# Na2HgO2 (I4/mmm): finding the strain along [100] under uniaxial stress that gives the wanted band gap

Here we look for a strain along [100] under uniaxial stress that brings the band gap of Na2HgO2 (I4/mmm) to 1.669 eV. The tolerance is 0.004 eV. The runs use PBEsol in FLEUR. Keep the available settings in mind. They are -1.5, -1, -0.5 and 0 %, and nothing in between.

The first try is at -1.5 %, and it gives 1.641 eV.

The first run sat at one end of the settings, and the value was too low. There is nowhere to go but the other way. So the next run uses -1 %, which gives 1.671 eV.

The search ends here, after two runs, since this result meets the target within the tolerance.